Which of 8 crystals of two elements has a band gap of 2.45 eV, within 0.10 eV? We calculate the band gap for one candidate at a time, with PBE+D3(BJ) in GPAW. Before these calculations, all structures had been relaxed with PBEsol. The candidates and their known mean atomic masses are listed below.

| candidate | structure | mean atomic mass (u) |
|---|---|---|
| AgS | C2/c | 70 |
| GeO2 | I4_1/amd | 35 |
| InAs | Pa-3 | 95 |
| MgTe | wurtzite | 76 |
| SrSe | rock salt | 83 |
| Al3Te4 | Fd-3m | 84 |
| InAg3 | Pmm2 | 110 |
| Li2Se | antifluorite | 31 |

Among crystals of two elements, a higher mean atomic mass has mostly gone with a smaller band gap in earlier results, and the choice follows this.

The first calculation, for Al3Te4, gives 0.00 eV. The result is below the target, so the next candidate has a lower mean atomic mass. GeO2, at 35 u, gives 2.37 eV. This crystal is therefore the one looked for. Search complete after two runs.